An ionisation energy of 5.92 eV, to within 0.03 eV, is sought among 10 films that contain zinc. Each candidate in turn is calculated with LDA in SIESTA. The structures used had previously been relaxed with PBE. The table below gives the band gap of each candidate, taken from earlier calculations.

```json
[
  {"candidate": "Zn2SeS(11-20)", "crystal structure": "–", "film": "8 Å, S at the surface", "band gap (eV)": 2.28},
  {"candidate": "Zn4SeS3(010)", "crystal structure": "Cm", "film": "5.9 Å", "band gap (eV)": 2.47},
  {"candidate": "Zn4CdS5(100)", "crystal structure": "I-4m2", "film": "5.9 Å", "band gap (eV)": 2.12},
  {"candidate": "Zn3Cd2SeS4(11-20)", "crystal structure": "R3m", "film": "6.0 Å", "band gap (eV)": 2.19},
  {"candidate": "ZnSiN2(11-20)", "crystal structure": "R3m", "film": "7.7 Å", "band gap (eV)": 1.30},
  {"candidate": "ZnHg2SeS2(11-20)", "crystal structure": "P3m1", "film": "8.3 Å", "band gap (eV)": 1.18},
  {"candidate": "MgZn4S5(11-20)", "crystal structure": "R3m", "film": "5.8 Å", "band gap (eV)": 2.89},
  {"candidate": "Zn5TeSe4(100)", "crystal structure": "I-4m2", "film": "4.1 Å", "band gap (eV)": 2.24},
  {"candidate": "Mg7Zn2O9(110)", "crystal structure": "–", "film": "14 Å, Zn at the surface", "band gap (eV)": 1.19},
  {"candidate": "ZnHg2Te2Se(100)", "crystal structure": "I-4m2", "film": "6.7 Å", "band gap (eV)": 1.01}
]
```

Among films that contain zinc, a larger band gap has mostly gone with a higher ionisation energy in earlier results, and the choice of candidates is guided by this. The first calculation, for Zn3Cd2SeS4(11-20), yields 6.29 eV. The result is above the target, which points to a crystal with a smaller band gap. ZnSiN2(11-20), whose band gap is 1.30 eV, gives 5.71 eV. Too low, so the search moves to a larger band gap. Zn4CdS5(100), at 2.12 eV, yields 6.07 eV. The search ends here without a result. By the rule applied and the data gathered, the band gap of the wanted crystal ought to lie between 1.30 eV and 2.12 eV. No remaining candidate has a value in this window. The closest approach was 6.07 eV, for Zn4CdS5(100).